The Poisson's ratio of ZnSe (zinc blende) as a function of share of Zn replaced by Hg

We search for the share of Zn replaced by Hg that brings the Poisson's ratio of ZnSe (zinc blende) to 0.363 within 0.003, using PBEsol in VASP. Runs are available at 0, 25, 50, 75 and 100 % and at no other setting.

Our first run uses 25 % and returns 0.331. The first value falls below the target, and a single run leaves the direction open. A run at 50 % gives 0.347.

A straight line through the two latest points meets the target near 75 %. At 75 %, the closest available setting, we obtain 0.361. This is within the tolerance, so the search ends.